### Electron affinity of SnSe (single layer) as a function of biaxial strain in its plane

For SnSe (single layer), we searched for the biaxial strain in its plane at which the electron affinity equals 3.416 eV to within 0.010 eV, using PBEsol as implemented in GPAW. The setting can take only the values -2, -1, 0, +1 and +2 %, and no other values were available for the calculations.

A first run at 0 % gives 3.486 eV. The result is too high, but with only one point the direction of change is unknown. A second run at +2 % gives 3.591 eV.

The linear estimate based on the last two runs is about -1.3 %. At -1 %, the nearest setting available, the result is 3.416 eV. The result falls within the tolerance, which completes the search after three runs.